Problem: which of the 16 films that contain iron has a density of states near the Fermi level of 1.128 states/eV per atom, to within 0.020 states/eV per atom? The density of states near the Fermi level is calculated with PBEsol in VASP 6.6.1, one candidate at a time. Earlier calculations give the mean nearest-neighbour distance of each candidate, listed below.

```
candidate           crystal structure                    film  mean nearest-neighbour distance (Å)
FeNi(10-10)                      R-3m                   4.3 Å                                 2.37
AlFe2B2(100)                     Cmmm                   7.2 Å                                 1.98
Fe2O3(0001)                      R-3c                   8.8 Å                                 1.84
VFe(110)                    CsCl type                   8.0 Å                                 2.37
ZnBeFe2Ni2Si2(110)                  –  8 Å, Zn at the surface                                 2.30
FeCo(010)                        Cmmm                  15.9 Å                                 2.39
Fe2Ni3(100)                         –  7 Å, Fe at the surface                                 2.40
ScTaFeRu(110)                    P4mm                   6.6 Å                                 2.58
FeCo4(100)                       C2/m                   7.1 Å                                 2.38
Ga2Fe3B10(010)                      –  8 Å, Ga at the surface                                 1.83
FeNiB(010)                       Ima2                  10.0 Å                                 2.04
FePt(110)                           –  8 Å, Fe at the surface                                 2.61
FeCu(110)                      P4/mmm                   3.5 Å                                 2.39
Fe2As(100)                     P4/nmm                   3.6 Å                                 2.36
FeCo3Si4(001)                       –  9 Å, Fe at the surface                                 2.29
FeRu2Sn(110)                  Heusler                   8.7 Å                                 2.56
```

In earlier results for films that contain iron, the mean nearest-neighbour distance and density of states near the Fermi level mostly rise together, a larger mean nearest-neighbour distance going with a higher density of states near the Fermi level. This shapes the choice.

We begin with ZnBeFe2Ni2Si2(110), which gives 0.606 states/eV per atom. Too low, so ScTaFeRu(110) is tried next, with its larger mean nearest-neighbour distance of 2.58 Å. Result: 0.985 states/eV per atom. The value is too low. Moving to a larger mean nearest-neighbour distance, FePt(110) (2.61 Å) gives 1.116 states/eV per atom. This is the crystal we were looking for, so the search ends here.